## Crystals that contain niobium screened by formation energy

Calculations with PBEsol in VASP 6.6.1 are used to find which of 12 crystals that contain niobium has a formation energy of −0.46 eV/atom. Candidates are taken one by one, and a deviation of up to 0.10 eV/atom is accepted.

For each candidate, the mean nearest-neighbour distance is already known from previous calculations. The table lists these values.

| candidate | mean nearest-neighbour distance (Å) |
|---|---|
| NbNiGe (P6_3mc) | 2.4592 |
| KNbS3 (R3m) | 2.4984 |
| MgNbVO6 (Cm) | 1.8113 |
| Nb4As3P (C2) | 2.5649 |
| ScNbCd2O6 (P4/mmm) | 2.0922 |
| NbWSi4 (C2/m) | 2.6314 |
| Lu2ScNbO7 (Cm) | 1.9565 |
| NbAl2SbO8 (Cm) | 1.8599 |
| Ta2NbMoC4 (Cmm2) | 2.2190 |
| NbAsO4 (Pna2_1) | 1.8509 |
| NbSiC2 (R3m) | 1.9540 |
| NbWMo2 (Pm) | 2.7296 |

For crystals that contain niobium, earlier results show that the formation energy is mostly higher where the mean nearest-neighbour distance is larger. This helps in choosing which candidate to try.

The search starts with KNbS3, which gives −1.00 eV/atom.

The result is below the target. A crystal with a larger mean nearest-neighbour distance is next, NbWMo2 at 2.7296 Å, and it gives −0.09 eV/atom.

Joining the last two results by a straight line suggests a mean nearest-neighbour distance of about 2.6356 Å. NbWSi4, at 2.6314 Å, is the nearest remaining candidate and gives −0.52 eV/atom.

NbWSi4 meets the target with −0.52 eV/atom, after three runs.